# Biaxial strain in the (110) plane needed to reach a target density in NiO (rock salt)

The task is to find the biaxial strain in the (110) plane at which NiO (rock salt) has a density of 6.63 g/cm³, to within 0.01 g/cm³. The calculations use PBE in GPAW 26.7.0. The runs were limited to -1.6, -0.8, 0, +0.8 and +1.6 %, and any answer has to be chosen from among these settings.

At +1.6 %, the starting point, the result is 6.53 g/cm³.
The value so far is too low. Since stretching a crystal usually lowers its density, the next setting to try is +0.8 %, which gives 6.58 g/cm³.
Drawing a straight line through the last two points gives about 0.00 % for the target. The nearest setting we can use is 0 %. It gives 6.63 g/cm³.
At 0 % the result, 6.63 g/cm³, lies close enough to 6.63 g/cm³, and the search ends after three runs.